Here we search for one setting. What thickness of a film with (100) faces brings the density of states near the Fermi level of Ni2WMo2 (C2/m) to 1.12 states/eV per atom? We accept any result within 0.01 states/eV per atom. The runs use GPAW 26.7.0 with PBE. Our choice is limited to 4, 7.9, 11.9 and 15.9 Å. Any other setting is outside what we can compute.

We start at 15.9 Å. The result is 0.87 states/eV per atom. We started at the extreme setting. The value was too low. So we can only move in one direction, and 11.9 Å comes next. It gives 0.90 states/eV per atom. We are closer, yet not there. Going further, to 4 Å, we get 1.12 states/eV per atom. That meets the tolerance. No further runs are needed.